Among 11 crystals of space group P-4m2, one is sought whose mean nearest-neighbour distance equals 1.9647 Å to within 0.0400 Å. Candidates are calculated one by one with PET-OMAD-S in UPET 0.3.1. Known values of mean atomic mass for the candidates are listed below.

\begin{tabular}{lr}
\hline
candidate & mean atomic mass (u) \\
\hline
HfSnO4 & 60.20 \\
Nb5VAs2 & 83.16 \\
YAl2Ga3N6 & 36.34 \\
B2SbP & 43.59 \\
Cs2Pb2Br3Cl3 & 102.63 \\
Cs2Sr2Br3Cl3 & 78.71 \\
Si5Ge3 & 44.79 \\
CdZnS2 & 60.48 \\
Al2Ga2SbAs3 & 67.49 \\
In6SbAs2P3 & 87.79 \\
Li3MgTl4 & 107.83 \\
\hline
\end{tabular}

Previous results for crystals of space group P-4m2 relate the two properties. Those with a higher mean atomic mass mostly have a larger mean nearest-neighbour distance, and this directs the choice.

The first candidate is Nb5VAs2. Its mean nearest-neighbour distance comes out as 2.5785 Å. The value lies above the target. Next comes Si5Ge3, which has a lower mean atomic mass, namely 44.79 u, and gives 2.3805 Å. This is too high, so a crystal with a lower mean atomic mass is next: YAl2Ga3N6, with 36.34 u. It gives 1.9578 Å. This is the crystal sought. The search ends after three runs.